### Searching crystals of space group Pmn2_1 that contain boron for a target density of states near the Fermi level

Question: which of 14 crystals of space group Pmn2_1 that contain boron reaches a density of states near the Fermi level of 0.34 states/eV per atom, within 0.03 states/eV per atom? I answer it one calculation at a time, with PBEsol in VASP. I start from the volumes per atom calculated earlier for each candidate.

| candidate | volume per atom (Å³) |
|---|---|
| MnCoB2 | 7.8 |
| ScTaB2 | 11.9 |
| GaBSbN | 14.7 |
| NiPdB | 11.0 |
| NiPdB2 | 9.1 |
| Mn2AlB | 10.8 |
| ZnSiB2C | 12.4 |
| CrCoB2 | 7.9 |
| NiAuB | 11.7 |
| Mn2GaB | 10.9 |
| FeCoB2 | 7.6 |
| CoPtB2 | 9.3 |
| Mn2GeB | 10.8 |
| Mn2SiB | 10.0 |

Earlier results for crystals of space group Pmn2_1 that contain boron show that those with a larger volume per atom mostly have a lower density of states near the Fermi level. I use this to choose candidates.

The first calculation, for FeCoB2, gives 0.64 states/eV per atom. Too high. Moving to a larger volume per atom, the next choice is Mn2SiB (10.0 Å³), which yields 0.55 states/eV per atom. The result is above the target, so the next pick has a larger volume per atom. That is NiAuB, with 11.7 Å³, and it gives 0.18 states/eV per atom. The last two results, joined by a straight line, point to a volume per atom of about 11.0 Å³. I pick NiPdB, at 11.0 Å³, and get 0.33 states/eV per atom. So this is the one, and I stop here.